Calculations with r2SCAN (VASP) were used to establish which thickness of a film with (110) faces brings the surface energy of YIr (CsCl type) to 1.56 J/m², with a tolerance of 0.01 J/m². At 4.8, 9.6, 14.3 and 19.1 Å, and at no other setting, runs could be performed.

The search begins at 14.3 Å, where the result is 1.62 J/m². One value that is too high does not indicate how the setting should change, so 4.8 Å is tried next and gives 1.40 J/m². A run at 9.6 Å, between 4.8 Å and 14.3 Å, whose results enclose the target, gives 1.57 J/m². Since this is within the tolerance, no further runs are needed, and the search is complete after three runs.